Which of 12 crystals that contain gallium reaches a Young's modulus of 368 GPa, within 2 GPa? To answer this, I computed the Young's modulus of one candidate at a time with PET-MAD-S 1.6 in UPET.

The volume per atom of every candidate is known from earlier calculations and is given in the following table.

| candidate | structure | volume per atom (Å³) |
|---|---|---|
| AlGaInP3 | Imm2 | 22.1 |
| Al2Ga2InAs5 | Cm | 23.9 |
| Ga4BiSb3 | Pmm2 | 29.7 |
| GaInBiP | P3m1 | 28.7 |
| AlGa2In3As3N3 | P3m1 | 18.9 |
| Al2GaBN4 | I-42m | 9.3 |
| Al7Ga2InSb6As4 | Pm | 27.2 |
| Al7GaP8 | Pm | 20.6 |
| Al4Ga4Sb7As | R3m | 28.4 |
| Al4GaSb5 | I-4 | 29.4 |
| Y2ScAlGa4N8 | P3m1 | 13.2 |
| Al6GaInAs2P6 | Cm | 21.7 |

Earlier results for crystals that contain gallium show that those with a larger volume per atom mostly have a lower Young's modulus. I used this trend to guide the choice of candidates.

My first calculation was for AlGa2In3As3N3, giving 98 GPa.

With the result too low, I selected Al2GaBN4, which has a smaller volume per atom of 9.3 Å³. It yielded 369 GPa.

This crystal is therefore the one I was looking for.